Using PBEsol in Quantum ESPRESSO 7.5, we vary the biaxial strain in the (0001) plane for MgGeN2 (P3m1) until its mean nearest-neighbour distance comes to 1.871 Å, within 0.001 Å. We can run the calculations at -0.75, 0, +0.75 and +1.5 %, and at no other settings.

The first run, at 0 %, gives 1.876 Å.

Because stretching a crystal usually moves its atoms apart, a value that is too high calls for -0.75 % next. This run gives 1.871 Å. That is within the tolerance, which ends the search after two runs.